Using GPAW with PBE0@PBE, we vary the biaxial strain in the (0001) plane for LaAlO3 (R-3c) until its minimum direct gap comes to 6.65 eV, within 0.01 eV. All crystals entered the calculations in structures previously relaxed with PBEsol. The available runs cover -0.5, 0, +0.5 and +1 % and no other settings.

The search begins at 0 %, which gives 6.69 eV. The first value is too high, and one point gives no direction. The run at +1 % returns 6.75 eV. From the last two runs, a linear estimate gives −0.67 %. At −0.5 %, the closest available setting, the result is 6.65 eV. With this, the target is met and the search is complete.